The in-plane stress of AlNi (C2/m) as a function of biaxial strain in the (010) plane

At which biaxial strain in the (010) plane does the in-plane stress of AlNi (C2/m) reach 5.05 GPa, within 0.50 GPa? This is answered here by calculations with PBEsol in VASP. For reference, the available settings are -2, -1, +1 and +2 %, and no others.

We begin at -1 %, which gives -2.62 GPa. The value so far is too low. Since more stretching needs more tensile stress, the next run moves to +1 %, which gives 2.54 GPa. A linear estimate based on the two most recent runs points to about +2.0 %. Running at the nearest setting, +2 %, gives 4.97 GPa. That is close enough to the target of 5.05 GPa, and the search stops here.

For reference, the runs above are collected below in the order they were made.

```
strain (%)  in-plane stress (GPa)
-1                          -2.62
1                            2.54
2                            4.97
```